# A crystal with the wanted effective electron mass among crystals that contain indium

I looked for an effective electron mass of 0.36 mₑ, within 0.01 mₑ, among 11 crystals that contain indium. Each candidate was calculated in turn, using rSCAN in VASP. I didn't relax the structures with the method used here. They had been relaxed with PBEsol beforehand. These are the minimum direct gaps from earlier calculations, one per candidate.

```
candidate           minimum direct gap (eV)
GaInN2 (P6_3mc)                        0.62
Y2In3N5 (I4/mmm)                       1.11
Al3Ga3InN7 (Cm)                        2.26
Al2InAsP2 (P3m1)                       1.62
Sc2AlInN4 (P4/mmm)                     1.25
GaIn3O6 (R32)                          2.10
AlIn2Sb2P (I-4m2)                      0.63
Zn2In2CdO6 (R3m)                       0.80
CrIn2O6 (P-31m)                        0.71
ScAlGaInO6 (R3)                        3.77
AlGaIn2O6 (P-6m2)                      2.76
```

Earlier results for crystals that contain indium show that those with a larger minimum direct gap mostly have a larger effective electron mass. I used that to pick the next candidate.

The first run was for AlIn2Sb2P. It gave an effective electron mass of 0.06 mₑ. That is too low, so I picked a crystal with a larger minimum direct gap: Al2InAsP2, at 1.62 eV. It gave 0.34 mₑ. That falls short. A crystal with a larger minimum direct gap should help, so I ran GaIn3O6, whose minimum direct gap is 2.10 eV. It gave 0.20 mₑ. The result for GaIn3O6 moved away from the target, against the rule of thumb. So minimum direct gap isn't all that counts. I carried on with the search. To bring the value up, the next candidate is AlGaIn2O6, whose minimum direct gap is larger at 2.76 eV. The result is 0.26 mₑ. The value was too low, so the next candidate needed a larger minimum direct gap. ScAlGaInO6 has 3.77 eV. Its result was 0.36 mₑ. This one fits, so I stopped here.